Adjustment of the biaxial strain in the (111) plane to reach a chosen strain normal to the plane for Ni2SiO4 (spinel)

This workflow searches for the biaxial strain in the (111) plane that brings the strain normal to the plane of Ni2SiO4 (spinel) to -0.88 % (tolerance 0.20 %). Each run is a MACE-MPA-0 calculation in MACE 0.3.16. The permitted settings are fixed at -2.4, -1.2, +1.2 and +2.4 %, and no other values can be requested.

A first calculation at -2.4 % returns 2.22 %. At this point the result is too high. It is known that a crystal that is stretched in a plane usually gets thinner across it, so the search moves to -1.2 %, obtaining 1.07 %. The last two runs, joined by a straight line, point to about +0.8 %. Running at the nearest available setting, +1.2 %, gives -1.01 %. This meets the target of -0.88 % within the tolerance, which concludes the search.